**Matching a target electron affinity within a set of films with (11-20) faces**

Which of 13 films with (11-20) faces has an electron affinity of 3.60 eV, within 0.03 eV? To find out, we calculate the electron affinity for one candidate after another with PBE in GPAW 26.7.0 with local orbitals.

From previous calculations we already know the band gap of each candidate. These values are listed here.

```
candidate        crystal structure             film  band gap (eV)
AgSbTeSe(11-20)               P3m1            4.2 Å            1.7
ZnCdTe2(11-20)                P3m1            9.0 Å            1.8
GeTe(11-20)                    R3m            6.3 Å            0.8
CaMg2Bi2(11-20)              P-3m1            7.2 Å            0.4
Al2AsP(11-20)                 P3m1            4.0 Å            2.1
CdSiN2(11-20)                  R3m            4.8 Å            0.4
Ga2BiSb(11-20)                 R3m            4.5 Å            0.9
CdPbSeS(11-20)                 R3m            8.3 Å            1.5
AlInSbP(11-20)                P3m1            8.5 Å            1.0
Si3GeSn2(11-20)               P3m1  4.2 Å, H-capped            2.1
AlInAsP(11-20)                 R3m            4.1 Å            2.0
Mg2SeS(11-20)                 P3m1            8.3 Å            3.0
GeSnSe2(11-20)                 R3m            4.1 Å            1.1
```

Since earlier results for films with (11-20) faces show that those with a larger band gap mostly have a smaller electron affinity, we let the band gap guide which candidate comes next. Starting with AlInAsP(11-20), the electron affinity is 3.46 eV. Below target. The next choice is AgSbTeSe(11-20), with a smaller band gap of 1.7 eV. Its result is 3.26 eV. With AgSbTeSe(11-20) the value moved the wrong way, so factors other than the band gap must play a part. The search goes on. Because the result is too low, we choose GeSnSe2(11-20) next, whose band gap of 1.1 eV is smaller. Its value is 3.60 eV. With this result the search is complete, as this crystal is the one we set out to find.